## The biaxial strain in the (0001) plane at which HfTa4W2C7 (R3m) attains a prescribed mean nearest-neighbour distance

At which biaxial strain in the (0001) plane does HfTa4W2C7 (R3m) reach a mean nearest-neighbour distance of 2.2257 Å, within 0.0006 Å? This is answered with r2SCAN calculations in VASP 6.6.1. Only the settings -1.5, -0.75, 0, +0.75 and +1.5 % are available for calculation.

A first calculation at +1.5 % gives 2.2271 Å. The last result was too high. The relevant physical fact is that stretching a crystal usually moves its atoms apart. Accordingly, +0.75 % was chosen next. This run gave 2.2256 Å. The target is met within the tolerance. The search ends with this run. Interpolation between the runs puts exactly 2.2257 Å at about +0.800 %.